One at a time, candidates from 14 crystals that contain sulfur are calculated with PBE+D3(BJ) in VASP 6.6.1 until one shows an effective hole mass of 0.38 mₑ, within 0.05 mₑ.

The band gap of every candidate is known from previous calculations and is collected in the following table.

```
candidate      structure  band gap (eV)
CdSe4S            Pmn2_1          0.534
PtSn2S6            P-3m1          0.631
PtSn3Se2S6            Cm          0.614
Mo4SeS7               Cm          0.749
Mo2SeS3           P2_1/m          0.707
WMoS4               C2/m          0.824
SbSBr               Pnma          1.623
WMo3S8                Cm          0.814
ScHS2             Cmc2_1          1.096
ZrHfS4            P2_1/m          0.722
SiSeS               Pbam          1.961
W2Mo2Te3S5            Cm          0.969
Ga3In9TeSe9S2       P31m          0.360
Cd3Bi2S2Cl8         C2/m          2.737
```

The choice of candidates rests on earlier results for crystals that contain sulfur: in these, a larger band gap usually comes with a larger effective hole mass.

1. The calculation for the first candidate, Cd3Bi2S2Cl8, yields 1.77 mₑ.
2. To bring the value down, a crystal with a smaller band gap is needed. WMo3S8, with 0.814 eV, gives 0.68 mₑ.
3. This is too high, so a crystal with a smaller band gap comes next: Ga3In9TeSe9S2, with a band gap of 0.360 eV. It gives 0.14 mₑ.
4. The last two results, joined by a straight line, point to a band gap of about 0.562 eV. The next candidate is CdSe4S, whose band gap of 0.534 eV comes closest, and it gives 0.39 mₑ.

The result agrees with 0.38 mₑ within the tolerance, which identifies this crystal as the one sought.